A target strain normal to the plane of −1.089 %, with a tolerance of 0.200 %, is set for Mg2SiGeO6 (Cc). The required biaxial strain in the (010) plane is located by calculations with PBEsol in VASP 6.6.1. Only the settings -2.4, -1.2, +1.2 and +2.4 % are available for runs.

At −1.2 %, a value of 1.028 % is obtained in the first run. Because a crystal that is stretched in a plane usually gets thinner across it, and the value so far is too high, the search was moved to +1.2 %. A value of −0.953 % was found. With this, −1.089 % is reached within the tolerance, and no further setting is tried.